The search looks among 9 point defects in crystals that contain tin for one with a change in volume per atom of -3.1 % ± 0.2 %. Candidates are calculated one by one with LDA in CP2K 2026.2.

Earlier calculations already provide the distance to the site's neighbours for each candidate. These values are:

| candidate | crystal structure | defect | mean distance to neighbours (Å) |
|---|---|---|---|
| Si5Sn | P-3m1 | B-doped, cell of 36 atoms | 2.163 |
| Ge3Sn | Pmn2_1 | 4.17% B | 2.115 |
| SnPbI4 | R-3m | 25% Te | 2.979 |
| Si3Sn | P3m1 | Ga-doped, cell of 36 atoms | 2.369 |
| Zr4Ge3Sn | P3m1 | 16.7% Sb, +2.4% biaxial strain in the (0001) plane | 2.890 |
| In2SnBi2 | C2/m | Tl-doped, cell of 30 atoms | 3.122 |
| Si3Ge3Sn2 | R3m | 16.7% Ga | 2.551 |
| Ge4SnTe5 | R3m | 20% I | 3.243 |
| GeSnO4 | P-42_1m | Ga-doped, cell of 24 atoms | 1.973 |

For point defects in crystals that contain tin, earlier results indicate that the change in volume per atom is mostly larger where the distance to the site's neighbours is larger. The choice of candidates follows this trend.

We start with Tl-doped In2SnBi2: 0.3 %.

To bring the value down, Ga-doped Si3Sn is chosen for its smaller distance to the site's neighbours of 2.369 Å. It yields -1.4 %.

The result exceeds the target. Moving to a smaller distance to the site's neighbours, we take Ge3Sn with 4.17% B (2.115 Å), which gives -3.2 %.

With this result the crystal in question is found, after three runs.